Calculations with r2SCAN in GPAW 26.7.0, carried out for one candidate at a time, are used to find which of 8 crystals that contain zinc has a band gap of 0.21 eV within 0.05 eV.

Earlier calculations give the formation energy of each candidate, as listed in the following table.

```
candidate      structure  formation energy (eV/atom)
ZnCu2GeTe4         I-42m                     -0.2412
ZnCdSe2             P3m1                     -0.7741
Zn5PbS6             P3m1                     -0.8791
ZnInSbTe             R3m                     -0.3710
Zn2Sn       antifluorite                      0.1569
ZnSnBiP             Pmm2                     -0.0235
MgZnSn2As4          Aem2                     -0.3133
ZnCO3               R-3c                     -1.5814
```

In earlier work on crystals that contain zinc, crystals with a higher formation energy were mostly found to have a smaller band gap. The search uses this tendency to select candidates. The initial calculation, for Zn5PbS6, yields 0.70 eV. Since the result is too high, ZnCdSe2 is chosen next for its higher formation energy (-0.7741 eV/atom). Its calculation yields 1.22 eV. For ZnCdSe2, the value departs from the target rather than approaching it. The formation energy thus accounts for only part of the variation, and further candidates are needed. As the result exceeds the target, the next candidate has a higher formation energy. This is MgZnSn2As4, at -0.3133 eV/atom, which gives 0.21 eV. This crystal is therefore the one sought, and the search ends.